Bulk modulus across crystals that contain aluminium: finding a suitable candidate

Using PET-OMAD-S in UPET, we calculate the bulk modulus of 10 crystals that contain aluminium one by one until we find a value within 5 GPa of 76 GPa.

The table below lists the formation energy of each candidate, taken from earlier calculations.

| candidate | structure | formation energy (eV/atom) |
|---|---|---|
| AlIn4BP6 | P3m1 | -0.069 |
| Al2InPt | P-3m1 | -0.427 |
| Al6Cu2Rh | P2/m | -0.266 |
| YAlIn2N4 | I4/mmm | -0.607 |
| Sc6AlN7 | R-3m | -1.970 |
| Al4CuAu | I422 | -0.203 |
| Sc6AlGaN8 | C2 | -1.714 |
| AlInSbP | Pmm2 | -0.182 |
| TiAlPt2 | P4mm | -0.829 |
| TiAlCuIr | F-43m | -0.656 |

Among crystals that contain aluminium, a higher formation energy has mostly gone with a lower bulk modulus in earlier results, and this guides which candidate to try next.

Run 1: YAlIn2N4, giving 176 GPa. Too high. We move to a crystal with a higher formation energy, namely AlIn4BP6 (-0.069 eV/atom), which gives 73 GPa. This crystal falls within the tolerance of the target, so the search ends with it.